Which strain along [100] under uniaxial stress gives Ti2CN (P4/mmm) the wanted Fermi velocity

We look for the strain along [100] under uniaxial stress that brings the Fermi velocity of Ti2CN (P4/mmm) to 6.12 ×10⁵ m/s (tolerance 0.01 ×10⁵ m/s), calculating with PBEsol in VASP 6.6.1. Runs are only possible at the settings -1.6, -0.8, 0, +0.8 and +1.6 %.

The first run, at 0 %, gives 6.09 ×10⁵ m/s. The result lies below the target. To find the direction, a second run at −1.6 % follows, giving 6.17 ×10⁵ m/s. The last two runs, joined by a straight line, point to about −0.60 %. The closest setting we can use is −0.8 %, giving 6.12 ×10⁵ m/s. The result lies within the tolerance, and the search ends after three runs.